# Finding a crystal with the wanted ionisation energy among films with (11-20) faces

Among 10 films with (11-20) faces, we look for one with an ionisation energy of 5.64 eV, to within 0.05 eV. Each candidate is calculated in turn, with PBE+D3 in CP2K 2026.2. Before these calculations, the crystal structures were relaxed with a different method, PBEsol.

From earlier calculations we already know the band gap of each candidate:

| candidate | crystal structure | film | band gap (eV) |
|---|---|---|---|
| CdO(11-20) | wurtzite | 3.6 Å | 1.320 |
| Ga2In3As2P3(11-20) | R3m | 8.2 Å | 1.240 |
| Zn2SeS(11-20) | P3m1 | 5.8 Å | 2.594 |
| Ge3Sn(11-20) | R3m | 6.3 Å, H-capped | 1.059 |
| Mg2Zn2Se3O(11-20) | – | 8 Å, O at the surface | 1.673 |
| AlInO3(11-20) | R3c | 7.7 Å | 1.806 |
| AlInCu2O4(11-20) | P-3m1 | 7.7 Å | 0.219 |
| MgGeAsP(11-20) | R3m | 8.0 Å | 0.401 |
| AlGaAsN(11-20) | R3m | 3.6 Å | 2.225 |
| ZnS(11-20) | R3m | 5.7 Å | 2.786 |

Earlier results for films with (11-20) faces show that those with a larger band gap mostly have a higher ionisation energy. We use this to guide the choice.

The first candidate is Ge3Sn(11-20), and its ionisation energy comes out as 4.69 eV.

Below the target, so we choose Zn2SeS(11-20), whose band gap of 2.594 eV is larger, and obtain 6.03 eV.

A straight line through the last two results puts the target at a band gap of about 2.147 eV. Of those left, AlGaAsN(11-20) comes nearest (2.225 eV), and it gives 5.65 eV.

That is within the tolerance, so the search is over.